The in-plane stress of SrZnPt (Ima2) depends on the biaxial strain in the (001) plane. The setting at which it reaches -1.441 GPa, within 0.200 GPa, is located here by calculations with PBE in VASP. Calculations can be performed only at the following settings: -1.6, -0.8, +0.8 and +1.6 %.

The search begins at +1.6 %, where the value obtained is 1.649 GPa. The value obtained so far is too high. Since more stretching needs more tensile stress, the next run is made at +0.8 %, which gives 0.855 GPa. A straight line through the last two runs reaches the target at about -1.51 %. The nearest available setting is -1.6 %, which gives -1.873 GPa. With the target between the values found at -1.6 % and +0.8 %, the search continues at -0.8 %, which gives -0.916 GPa. Between the adjacent settings -1.6 % and -0.8 % the result passes the target of -1.441 GPa, yet neither falls within the tolerance. Interpolating linearly gives about -1.24 % as the point where the target would be reached. Of the two, -1.6 % comes closest, at -1.873 GPa.

The runs described above are listed below in the order in which they were carried out.

```
strain (%),in-plane stress (GPa)
1.6,1.649
0.8,0.855
-1.6,-1.873
-0.8,-0.916
```